Which of 14 crystals that contain niobium has a formation energy of -0.385 eV/atom, within 0.040 eV/atom? I calculate the formation energy one candidate at a time with PET-MAD-S 1.6 in UPET 0.3.1.

Earlier calculations give the mean nearest-neighbour distance of each candidate:

```
candidate    structure  mean nearest-neighbour distance (Å)
Ta5NbC6          P-3m1                               2.2288
NbW4              C2/m                               2.7410
TaNbVN3          P-6m2                               2.1644
NbAs2           I4/mmm                               2.7523
TaNb3WC5           R3m                               2.2197
NbVGa6            C2/m                               2.6350
Hf2Nb2VC5          R3m                               2.2248
TaNbAsP           Imm2                               2.5497
TaNb3Sb2As2         Cm                               2.6608
TaNbAl6           C2/m                               2.7104
NbMo3             Immm                               2.7389
TaNbN             P3m1                               2.1770
NbMo3             Cmmm                               2.7272
SrTaNb2C6           Cm                               1.7171
```

For crystals that contain niobium, earlier results show mean nearest-neighbour distance and formation energy mostly rising together: a larger mean nearest-neighbour distance usually means a higher formation energy. I pick candidates accordingly.

The first candidate is TaNbAsP, and its formation energy comes out as -0.876 eV/atom.

Below the target, so the next candidate should have a larger mean nearest-neighbour distance. NbAs2, at 2.7523 Å, gives -0.383 eV/atom.

This crystal meets the target, which ends the search after two runs.